One by one, 12 crystals of space group Pm are calculated with PET-MAD-S 1.6 in UPET 0.3.1, with the goal of finding a longitudinal speed of sound of 5.11 km/s within 0.30 km/s.

Each candidate's mean nearest-neighbour distance is known from earlier calculations. These values are shown below.

| candidate | mean nearest-neighbour distance (Å) |
|---|---|
| Ta8CN7 | 2.01 |
| Si5SnC6 | 1.90 |
| Zn3Be2Te3SeS | 2.37 |
| ZnHg3Te2Se2 | 2.64 |
| CsSrBr2Cl | 3.09 |
| Ga6Sb3AsP2 | 2.47 |
| ScAlGa2N4 | 1.93 |
| Hg6TeSe3S2 | 2.64 |
| ZrIr3Si3Ge | 2.44 |
| Al5GaSb4As2 | 2.54 |
| Si3CN4 | 1.64 |
| Mg6AlB3S12 | 2.09 |

Earlier results for crystals of space group Pm show that those with a larger mean nearest-neighbour distance mostly have a lower longitudinal speed of sound. This trend guides the choice among the candidates.

The search starts with Si5SnC6, whose longitudinal speed of sound is found to be 9.98 km/s.

Since the value is too high, we move to a crystal with a larger mean nearest-neighbour distance, namely ZnHg3Te2Se2 at 2.64 Å. Its result is 2.94 km/s.

A straight line through the last two results puts the target at a mean nearest-neighbour distance of about 2.41 Å. Among the remaining candidates, ZrIr3Si3Ge comes nearest, at 2.44 Å, and it gives 4.84 km/s.

That crystal meets the target within the tolerance, so the search concludes here, having taken three runs.